### Search among crystals that contain vanadium for a target Young's modulus

LDA calculations in SIESTA 5.4.2 are run one candidate at a time to find which of 10 crystals that contain vanadium has a Young's modulus of 499.6 GPa, within 20.0 GPa. Each candidate's formation energy, known from earlier calculations, is given in the following table.

```json
[
  {"candidate": "VFeSb (half-Heusler)", "formation energy (eV/atom)": -0.217},
  {"candidate": "VCoSi (half-Heusler)", "formation energy (eV/atom)": -0.649},
  {"candidate": "NbVN2 (P-3m1)", "formation energy (eV/atom)": -1.669},
  {"candidate": "Sr2VAlO6 (Fm-3m)", "formation energy (eV/atom)": -3.383},
  {"candidate": "Ta2VN3 (R32)", "formation energy (eV/atom)": -1.839},
  {"candidate": "VGe2Sb (R3m)", "formation energy (eV/atom)": 0.204},
  {"candidate": "TiVN2 (P-3m1)", "formation energy (eV/atom)": -1.921},
  {"candidate": "VWN2 (P-3m1)", "formation energy (eV/atom)": -1.355},
  {"candidate": "TaVN2 (P-3m1)", "formation energy (eV/atom)": -1.659},
  {"candidate": "V4CN3 (Cmmm)", "formation energy (eV/atom)": -1.375}
]
```

Guiding the choice here is a trend from earlier results for crystals that contain vanadium, in which a higher formation energy mostly comes with a lower Young's modulus.

1. The first candidate is VCoSi, with a Young's modulus of 290.3 GPa.
2. Too low. Next comes NbVN2, whose formation energy is lower at −1.669 eV/atom, and it gives 540.6 GPa.
3. Drawing a straight line through the last two results points to a formation energy of about −1.502 eV/atom. V4CN3, with −1.375 eV/atom, is nearest among those left and gives 490.2 GPa.

The target of 499.6 GPa is met by V4CN3, with 490.2 GPa, after three runs.